## Tuning the volume per atom of Mg2Zn5CdSe8 (R3m) by biaxial strain in the (0001) plane

Question: at which biaxial strain in the (0001) plane does the volume per atom of Mg2Zn5CdSe8 (R3m) come to 24.8 Å³, within 0.1 Å³? I answer it with PBE calculations in VASP. The available settings are -3, -2, -1 and 0 %, and nothing in between.

I begin with 0 % and get 25.2 Å³. So far the result is too high. I know that stretching a crystal usually gives it more volume. That points to −1 %, and there I got 24.8 Å³. That meets the target: −1 %, with 24.8 Å³.